Among 12 crystals that contain aluminium, a crystal is sought whose band gap is 1.6 eV, within 0.1 eV. Each candidate is calculated in turn with r2SCAN+D3(BJ)-ATM, using the unnamed plane-wave code.

From earlier calculations, the candidates have the following values of mean nearest-neighbour distance.

```
candidate  structure  mean nearest-neighbour distance (Å)
GaAl3As4        Amm2                                 2.45
Y3AlO6            R3                                 2.03
Al7AsP6           Cm                                 2.37
AlCuO2      P6_3/mmc                                 1.87
ScAlN2          R-3m                                 2.11
GaAlSb2         P3m1                                 2.65
HfAl         WC type                                 2.98
Sc2AlGaN4         Cm                                 2.10
Al2InBSb4        R3m                                 2.54
Al5SbAs4        Imm2                                 2.47
Al3As2P       Cmc2_1                                 2.39
ZnAlInO4         R3m                                 1.94
```

The choice is guided by earlier results for crystals that contain aluminium: in these, a larger mean nearest-neighbour distance mostly accompanies a smaller band gap.

First, Al7AsP6 is calculated, giving 1.8 eV.

Since the result is too high, Al3As2P is chosen next for its larger mean nearest-neighbour distance of 2.39 Å. The result is 2.2 eV.

Against the rule of thumb, Al3As2P lies further from the target. Other factors besides the mean nearest-neighbour distance evidently play a part, and the search goes on. As the value is above the target, Al2InBSb4 is tried next, having a larger mean nearest-neighbour distance (2.54 Å). It yields 0.0 eV.

From a straight line through the last two points, a mean nearest-neighbour distance of about 2.43 Å is expected to meet the target. GaAl3As4 comes closest at 2.45 Å and gives 1.6 eV.

With the target at 1.6 eV, this result is close enough, and the search concludes with this crystal.